Finding the strain along [001] under uniaxial stress at which NiCu5Sn2 (Pmm2) reaches a target density

Using PBEsol in VASP, we look for the strain along [001] under uniaxial stress that brings the density of NiCu5Sn2 (Pmm2) to 9.43 g/cm³, within 0.01 g/cm³. What we have to work with is a fixed set of settings, namely -1.2, 0, +1.2 and +2.4 %.

Our opening run at 0 % yields 9.40 g/cm³. The value so far is too low, and since stretching a crystal usually lowers its density, the next setting to try is −1.2 %, which gives 9.43 g/cm³. That result is within the tolerance, and the search ends.